The task: find the biaxial strain in the (10-10) plane at which Cu (hcp) has a mean nearest-neighbour distance of 2.5530 Å, give or take 0.0020 Å. Each trial is a SevenNet-l3i5 calculation run in SevenNet. For this exercise, a calculation can be done at 0, +0.75, +1.5 and +2.25 %, but not in between or beyond these values.

As a starting point we take +2.25 %, which gives 2.5203 Å.
We began at one end of the range and got a value below the target. The search can only continue in one direction now. Trying +0.75 % gives 2.5409 Å.
Drawing a straight line through the last two points, we expect the target near -0.13 %. We run the closest setting, 0 %, and get 2.5528 Å.
This is within the tolerance. The answer is 0 %, with 2.5528 Å, found after three runs.